This section describes a search over 15 crystals of space group R-3m. The target is a band gap of 4.01 eV, with a tolerance of 0.20 eV, and each band gap is computed with HSE06 in VASP, one candidate at a time. For each candidate, the formation energy from earlier calculations is listed here.

\begin{tabular}{lr}
\hline
candidate & formation energy (eV/atom) \\
\hline
ScInS2 & -1.4415 \\
AlCuO2 & -2.2272 \\
ScAuTe2 & -0.9032 \\
BaSiF6 & -3.7084 \\
Li4BrN & -0.8513 \\
ScAuO2 & -2.3631 \\
ZnGeN2 & 0.1491 \\
ScAgO2 & -2.4329 \\
SrCaO2 & -2.8888 \\
ScAuSe2 & -1.2313 \\
Mg2AlGa3O8 & -2.4832 \\
Sn2TeS3 & -0.3092 \\
ScAuS2 & -1.3797 \\
ScCuS2 & -1.4389 \\
AlCuS2 & -0.8638 \\
\hline
\end{tabular}

In crystals of space group R-3m, as earlier results show, the band gap mostly decreases as the formation energy becomes higher. This served as our guide in the search.

Our first candidate, ScAuS2, gives a band gap of 2.22 eV.

The result is below the target. We therefore pick ScAuO2, whose formation energy is lower at -2.3631 eV/atom, and obtain 3.00 eV.

A straight-line estimate through the latest two results gives a formation energy of about -3.6365 eV/atom. Of the candidates not yet calculated, BaSiF6 lies nearest, at -3.7084 eV/atom, and yields 10.04 eV.

The next candidate is chosen with a straight line through the last two results, which meets the target at a formation energy of about -2.5561 eV/atom. This is closest to Mg2AlGa3O8 (-2.4832 eV/atom), which gives 5.36 eV.

To bring the value down, we take ScAgO2, which has a higher formation energy (-2.4329 eV/atom). This gives 3.56 eV.

It is worth recording how this search ended. The runs completed so far, read alongside the search rule, indicate that the crystal we are looking for should have a formation energy between -2.4832 eV/atom and -2.4329 eV/atom. None of the remaining candidates lies in that window, so the search closes without a result. Of the crystals computed, ScAgO2 came closest, with 3.56 eV.